### Selecting from crystals that contain tellurium a crystal with a wanted minimum direct gap

Which of these 11 crystals that contain tellurium reaches a minimum direct gap of 1.1 eV, within 0.1 eV? Candidates are calculated singly with rev-vdW-DF2 in Quantum ESPRESSO 7.5.

From earlier calculations, the candidates have the following values of volume per atom.

| candidate | volume per atom (Å³) |
|---|---|
| Mo2Te3Se (P2_1/m) | 24.482 |
| Ge4Te2SeS (P2_1/m) | 24.618 |
| Ga5InTe6 (Cm) | 31.291 |
| Mo4TeSe7 (Cm) | 21.208 |
| Ge2Bi2Te5 (P-3m1) | 31.171 |
| Ge2Sn2TeSe2S (Pm) | 26.437 |
| BeTe (P-3m1) | 23.426 |
| MoTeSe (Cm) | 23.107 |
| BiSbTe3 (P2_1/m) | 33.880 |
| Mo2TeSe3 (P3m1) | 21.743 |
| MoTeSe (Pm) | 23.183 |

Use the trend found earlier for crystals that contain tellurium: a larger volume per atom mostly means a smaller minimum direct gap.

Calculating Ge2Sn2TeSe2S first yields a minimum direct gap of 0.4 eV. This is too low, so a crystal with a smaller volume per atom comes next: Mo2TeSe3, with a volume per atom of 21.743 Å³. It gives 1.0 eV. Its value matches 1.1 eV within the tolerance, so this is the crystal looked for.